This search goes through 12 crystals that contain tin to find one whose effective electron mass is 0.325 mₑ, within 0.008 mₑ. Candidates are run one at a time with LDA in GPAW 26.7.0. The geometries used here come from an earlier relaxation with PBEsol. The following table gives the band gap for each candidate, as obtained in earlier calculations.

| candidate | structure | band gap (eV) |
|---|---|---|
| K2SnSe3 | P-1 | 1.44 |
| MgSn2Br6 | P-31m | 1.49 |
| SiGeSn2O8 | Cmmm | 1.17 |
| KLaSn2O6 | P4/mmm | 1.42 |
| Hf2GeSnO8 | Cmmm | 1.87 |
| ZnCd2Sn3O6 | Cm | 0.97 |
| Mg4SiSnO8 | P3m1 | 2.90 |
| Tl2SnSe3 | P-1 | 0.50 |
| Si2GeSnO8 | P-1 | 2.43 |
| Nb2Sn2Pb4O13 | Imm2 | 1.39 |
| MgZnSnO4 | Imma | 0.88 |
| SiGeSn2O8 | P3 | 2.66 |

The search is guided by a trend seen in earlier results for crystals that contain tin. Those with a larger band gap mostly also have a larger effective electron mass.

We start with K2SnSe3, which gives 0.287 mₑ. The target lies above this result, so the search continues with Hf2GeSnO8, which has a larger band gap of 1.87 eV. It yields 0.340 mₑ. Fitting a straight line to the last two results places the target at a band gap of about 1.75 eV. MgSn2Br6, at 1.49 eV, is the closest of those left, and its result is 0.319 mₑ. This is the crystal the search was looking for.